Which of 11 crystals that contain zirconium has a band gap of 2.658 eV, within 0.100 eV? Candidates are calculated one by one with r2SCAN in Quantum ESPRESSO 7.5. The crystal structures were relaxed beforehand with PBEsol. Already at hand is the mean atomic mass of every candidate:

```
candidate     structure  mean atomic mass (u)
ZrTiO4             Cmmm                    34
ZrHf2TiO8          Pmm2                    52
Zr2TaMoB8          Pmmm                    45
Sr2ZrTiO6          P4mm                    41
ZrNi2PtSi4           Pm                    65
ZrTiO4             C2/m                    34
Zr2HfN4            Imma                    60
ZrMoCS            P-6m2                    58
ZrTaW2Si4            Pm                    94
BaZrO3           I4/mcm                    55
ZrCr2       cubic Laves                    65
```

Earlier results for crystals that contain zirconium show that a higher mean atomic mass mostly goes with a smaller band gap. This guides the choice.

1. Sr2ZrTiO6 comes first, with a band gap of 2.510 eV.
2. Below target, so ZrTiO4 (Cmmm) is chosen for its lower mean atomic mass of 34 u. It yields 2.662 eV.

With this result, the crystal sought is identified.